## Searching gold-doped crystals for a target change in volume per atom

Using PET-OMAD-S in UPET, the change in volume per atom is calculated candidate by candidate until one of the 10 gold-doped crystals comes within 0.090 % of 1.318 %. From earlier calculations, the candidates have the following values of the distance to the site's neighbours.

```json
[
  {"candidate": "V3Pd", "crystal structure": "Pm-3n", "defect": "Au-doped, cell of 32 atoms", "mean distance to neighbours (Å)": 2.679},
  {"candidate": "PdPtSi", "crystal structure": "half-Heusler", "defect": "Au-doped, cell of 24 atoms", "mean distance to neighbours (Å)": 2.502},
  {"candidate": "GeTe", "crystal structure": "R3m", "defect": "Au-doped, −1.5% biaxial strain in the (0001) plane, cell of 32 atoms", "mean distance to neighbours (Å)": 2.925},
  {"candidate": "NiPt4Si5", "crystal structure": "P3m1", "defect": "Au-doped, cell of 30 atoms", "mean distance to neighbours (Å)": 2.611},
  {"candidate": "LiSb", "crystal structure": "P4/mmm", "defect": "Au-doped, cell of 32 atoms", "mean distance to neighbours (Å)": 3.081},
  {"candidate": "HgSn2Pb3Se6", "crystal structure": "P-1", "defect": "Au-doped, cell of 36 atoms", "mean distance to neighbours (Å)": 2.921},
  {"candidate": "Cu2ZnSnS4", "crystal structure": "I-4", "defect": "Au-doped, cell of 32 atoms", "mean distance to neighbours (Å)": 2.428},
  {"candidate": "ZnCu2SiTe4", "crystal structure": "I-42m", "defect": "Au-doped, cell of 32 atoms", "mean distance to neighbours (Å)": 2.694},
  {"candidate": "CaCu2O3", "crystal structure": "Pmmn", "defect": "Au-doped, cell of 48 atoms", "mean distance to neighbours (Å)": 2.046},
  {"candidate": "Pb2TeSe", "crystal structure": "Pm", "defect": "Au-doped, cell of 24 atoms", "mean distance to neighbours (Å)": 2.934}
]
```

Among gold-doped crystals, a larger distance to the site's neighbours has mostly gone with a smaller change in volume per atom in earlier results, and the search uses this as a guide.

First in line is Au-doped ZnCu2SiTe4, with a change in volume per atom of 0.275 %. Since the value is below the target, a candidate with a smaller distance to the site's neighbours is chosen: Au-doped Cu2ZnSnS4, at 2.428 Å. Its result is 0.746 %. The last two results, joined by a straight line, point to a distance to the site's neighbours near 2.105 Å. Next is Au-doped CaCu2O3, whose distance to the site's neighbours of 2.046 Å is the closest remaining. The result is 1.320 %. With this result, the search has found its crystal.